The question is which of 10 crystals of space group Pmm2 has a mean nearest-neighbour distance of 2.696 Å, within 0.030 Å. The mean nearest-neighbour distance is calculated for one candidate at a time, with PBE+D3(BJ) in CP2K. For every candidate, the mean atomic mass is known beforehand. The following table gives it.

| candidate | mean atomic mass (u) |
|---|---|
| Si2Ge3Sn3 | 78.77 |
| CaSe3 | 69.25 |
| ZnCdSeS | 72.21 |
| AlGaSbAs | 73.35 |
| SrPbPI | 113.17 |
| CaO3 | 22.02 |
| CaS3 | 34.06 |
| AlInBiAs | 106.43 |
| B4PN3 | 14.53 |
| Al2Ga2BiSb3 | 95.96 |

Earlier results for crystals of space group Pmm2 show a pattern. Those with a higher mean atomic mass mostly have a larger mean nearest-neighbour distance. This guides our choice among them. SrPbPI is the first candidate. It gives a mean nearest-neighbour distance of 2.887 Å. The value lies above the target. So the next candidate should have a lower mean atomic mass. We take Al2Ga2BiSb3, whose mean atomic mass is 95.96 u. The result is 2.676 Å. The value meets the target of 2.696 Å. The search ends with this crystal.